Searching crystals of space group I-42d for a given band gap

Here the question is which of 11 crystals of space group I-42d has a band gap of 0.31 eV, within 0.07 eV. To answer it, I calculate the band gap with LDA in FLEUR MaX-R8.1, one crystal at a time. For the structures themselves I relied on a prior relaxation with HSE06.

I do not need to calculate the mean atomic mass. It is known for all candidates and listed here.

```
candidate	mean atomic mass (u)
GaAuS2	82.70
MgPbP2	73.36
InCuTe2	108.39
AlAgS2	49.74
LiGaS2	35.20
AlAgSe2	73.20
ZnGeAs2	71.96
AlAuSe2	95.47
CdGeP2	61.75
ZnGeP2	49.99
ZnGeSb2	95.38
```

Among crystals of space group I-42d, a higher mean atomic mass mostly goes with a smaller band gap, as earlier results show. This tells me which candidate to try.

1. The first candidate is AlAgSe2. Its band gap comes out as 0.99 eV.
2. Since the value is too high, I choose a crystal with a higher mean atomic mass, namely ZnGeSb2 at 95.38 u. Its result is 0.00 eV.
3. A linear estimate based on the last two results points to a mean atomic mass of about 88.43 u. With 82.70 u, GaAuS2 is the closest candidate left. It gives 0.00 eV.
4. The value falls short of the target, so I move to MgPbP2, whose mean atomic mass of 73.36 u is lower. The calculation gives 0.34 eV.

With this crystal I have found the one with 0.31 eV, after four runs in all.